## Finding the strain along [0001] under uniaxial stress that gives GaAlAs2 (R3m) the right volume per atom

The aim here is to find the strain along [0001] under uniaxial stress at which the volume per atom of GaAlAs2 (R3m) reaches 22.32 Å³, within 0.02 Å³. Calculations with LDA in GPAW provide the answer. Runs are available at -2.25, -1.5, -0.75 and 0 % and at no other settings.

A first calculation at -0.75 % yields 22.26 Å³.
So far the result is too low. Physics offers a guide here: stretching a crystal usually gives it more volume. Following that hint, the next run uses 0 % and yields 22.36 Å³.
The search closes without a match. The target of 22.32 Å³ lies between the results for -0.75 % and 0 %, two adjacent settings, but both miss by more than the tolerance allows. Of the pair, 0 % comes nearest with 22.36 Å³. Interpolating linearly between them puts the target at about -0.30 %.